This search looks for the biaxial strain in its plane at which BiSBr (single layer) reaches a mean nearest-neighbour distance of 2.846 Å, within 0.001 Å. I ran the calculations with PET-OMat-S in UPET. Only the settings -1.5, -0.75, 0, +0.75 and +1.5 % are open to me for calculations.

Starting point: 0 %, result 2.853 Å. The last value was too high. Because stretching a crystal usually moves its atoms apart, I chose -1.5 % for the next run, and it gave 2.846 Å. The result lies within the tolerance of the target, so no further runs are needed.